This entry tracks the search for the thickness of a film with (001) faces that brings the density of states near the Fermi level of Ru (fcc) to 1.34 states/eV per atom, within 0.02 states/eV per atom, using PBEsol calculations in FLEUR. Runs exist for 5.6, 9.4, 13.2 and 16.9 Å and for no other settings.

Starting at 5.6 Å, we get 1.68 states/eV per atom.

An extreme setting was tried first. The value there is too high. Only one direction is left open. Setting 13.2 Å is run next. It yields 1.33 states/eV per atom.

This is close enough to the target of 1.34 states/eV per atom, and the search ends after two runs.